Calculations with r2SCAN in the unnamed code are used to find the share of In replaced by Sb that brings the volume per atom of InAu3 (Pmmn) to 18.69 Å³, within 0.04 Å³. Calculations can be done at 0, 25, 50 and 75 % and at no other setting.

The search begins at 0 %, with a result of 18.40 Å³.

A value that is too low at the outermost setting leaves a single direction open. The search therefore continues with 25 % and obtains 18.70 Å³.

This is within the tolerance, and the search ends.

Between the runs, an interpolation gives about 24.2 % as the setting for exactly 18.69 Å³.